**Target mean nearest-neighbour distance for Ba2IrO4 (I4/mmm): search over biaxial strain in the (100) plane**

We search for the biaxial strain in the (100) plane that brings the mean nearest-neighbour distance of Ba2IrO4 (I4/mmm) to 2.199 Å, allowing 0.002 Å, using r2SCAN in the unnamed plane-wave code. Calculations can be done at -0.8, 0, +0.8 and +1.6 % only, which sets the resolution of the answer.

The search begins at 0 %, which gives 2.213 Å. So far the result is too high. It is known that stretching a crystal usually moves its atoms apart. This points to -0.8 % as the next setting, which yields 2.199 Å. That meets the target of 2.199 Å within the tolerance. The search ends after two runs.